# A search among films with (11-20) faces for a prescribed ionisation energy

The target is an ionisation energy of 6.7 eV, within 0.1 eV, among 13 films with (11-20) faces. The ionisation energy is obtained for one candidate at a time from HSE06@PBE calculations in GPAW. All values refer to crystal structures that had been relaxed with PBE in an earlier step.

Values of the band gap, known from earlier calculations, are tabulated below for all candidates.

| candidate | crystal structure | film | band gap (eV) |
|---|---|---|---|
| In3AsP2(11-20) | P3m1 | 4.3 Å | 2.34 |
| CsRbF2(11-20) | R-3m | 6.3 Å | 5.81 |
| AlGaO3(11-20) | R-3 | 9.9 Å | 3.88 |
| KNaCl2(11-20) | R-3m | 4.3 Å | 5.82 |
| Mg3ZnO4(11-20) | P3m1 | 6.6 Å | 4.04 |
| RbClO3(11-20) | R3m | 12.1 Å | 6.62 |
| Sr2SO(11-20) | R-3m | 7.9 Å | 3.19 |
| MgCd2SeS2(11-20) | P3m1 | 8.4 Å | 2.84 |
| CdTe(11-20) | wurtzite | 11.7 Å | 2.04 |
| Ca2NF(11-20) | R-3m | 7.1 Å | 1.80 |
| AlGa2As2P(11-20) | P3m1 | 8.0 Å | 1.83 |
| Y2O3(11-20) | P-3m1 | 9.2 Å | 4.13 |
| Cd3TeSe2(11-20) | P3m1 | 4.5 Å | 2.61 |

For films with (11-20) faces, earlier results indicate that the ionisation energy is mostly higher where the band gap is larger. The choice of the next candidate follows this.

For Ca2NF(11-20), the first candidate, the calculated ionisation energy is 3.6 eV.

This is too low, so a crystal with a larger band gap is taken next: KNaCl2(11-20), whose band gap is 5.82 eV. It gives 7.3 eV.

Since the value is too high, a candidate with a smaller band gap follows, namely CsRbF2(11-20) with 5.81 eV. The calculation gives 6.7 eV.

The search is complete, since this crystal meets the target, 6.7 eV.